Objective: the share of Te replaced by Se at which BeTe (zinc blende) has a volume per atom of 21.94 Å³, to within 0.30 Å³. Method: PBEsol as implemented in GPAW. Calculations are available only at the following settings: 0, 25, 50, 75 and 100 %.

The first run, at 100 %, gives 16.98 Å³.

An extreme setting was tried first. Its result was too low, which leaves only the settings on one side of it. Of these, 75 % is run next and gives 18.22 Å³.

The step went the right way but fell short. A run further on, at 50 %, yields 19.47 Å³.

The linear estimate is 1 %. The nearest setting, 0 %, is calculated next and gives 22.06 Å³.

The target of 21.94 Å³ is thus reached within tolerance after four runs.